One at a time, 14 crystals that contain palladium are calculated with SevenNet-l3i5 in SevenNet until one has a maximum zone-centre phonon frequency without LO shift of 203.21 cm⁻¹, within 10.00 cm⁻¹. The table lists the mean atomic mass of each candidate, which is already known.

```
candidate,structure,mean atomic mass (u)
PdIrSi2,P2_1/m,89
InPd6BBi,P-6,108
MgPd,CsCl type,65
In2NiPd,P2_1/m,99
Ni3PdSi2Ge2,Pm,60
In2PdSn,P3m1,114
CoPdSbAs,Pmm2,91
NiPd2Sn,P4/mmm,98
NiPd2RuSi4,Pm,61
AuPdSn4,P4/mmm,130
Co4Pd,Cmcm,68
FeCo2Pd,P2/m,70
Fe2Pd,P6_3/mmc,73
Ni3PdSi4,Pmc2_1,49
```

For crystals that contain palladium, earlier results link a higher mean atomic mass with a lower maximum zone-centre phonon frequency without LO shift in most cases. That trend steers the choice of candidate.

The search starts with AuPdSn4, whose maximum zone-centre phonon frequency without LO shift comes out at 103.86 cm⁻¹. Since the value is too low, In2NiPd is chosen for its lower mean atomic mass of 99 u. Its result is 189.01 cm⁻¹. A straight line through the two latest results meets the target at a mean atomic mass of about 94 u. CoPdSbAs (91 u) is the nearest still untried, and it gives 255.29 cm⁻¹. Joining the last two points with a straight line gives a mean atomic mass near 97 u. NiPd2Sn, with 98 u, is nearest among the rest and gives 206.95 cm⁻¹. The crystal matches the target of 203.21 cm⁻¹, so no further crystals need checking.